# InTe (rock salt): setting the uniaxial stress through the choice of strain along [110] under uniaxial stress

The question is at which strain along [110] under uniaxial stress the uniaxial stress of InTe (rock salt) reaches -1.049 GPa, within 0.100 GPa. I approached it with r2SCAN+D3(BJ) calculations in GPAW 26.7.0. It should be said that the calculations are restricted to -2, -1, +1 and +2 %.

At +1 %, the calculation gives 0.443 GPa.
Because more stretching needs more tensile stress, and the current value is too high, the appropriate next step is -1 %. The run there gives -0.512 GPa.
Drawing a straight line through the two most recent points puts the target near -2.1 %, so the next run is at -2 %, the closest setting available, and it yields -1.077 GPa.
With the result inside the tolerance, the search stops at this point.

All of the runs discussed so far are collected in the following table, in the sequence in which they were performed.

| strain (%) | uniaxial stress (GPa) |
|---|---|
| 1 | 0.443 |
| -1 | -0.512 |
| -2 | -1.077 |